**Selection of crystals of space group I-4m2 that contain phosphorus by density**

Which of 8 crystals of space group I-4m2 that contain phosphorus has a density of 4.587 g/cm³, within 0.030 g/cm³? The density is calculated for one candidate at a time with PET-OMat-S in UPET 0.3.1. Known values of mean atomic mass for the candidates:

```
candidate	mean atomic mass (u)
Ga2InSbP2	73.0
Al3Sb2P	59.2
Ga3P2N	47.5
Al2CuPSe2	51.1
InP	72.9
AlIn2Sb2P	88.5
Ga2InSb2P	88.1
Ga3In2P5	59.4
```

Within crystals of space group I-4m2 that contain phosphorus, the density is mostly higher where the mean atomic mass is higher. Earlier results show this trend. It guides which candidate comes next.

The first run is for AlIn2Sb2P. Its density is 4.760 g/cm³.

This is too high. A crystal with a lower mean atomic mass is next: Ga2InSb2P, with 88.1 u. It gives 5.090 g/cm³.

Ga2InSb2P did not behave as the rule of thumb expects. Its result went further from the target. So the mean atomic mass alone does not decide. Since the value is too high, the next choice is InP, whose mean atomic mass of 72.9 u is lower. It yields 4.575 g/cm³.

The crystal meets the target. No further candidates are needed.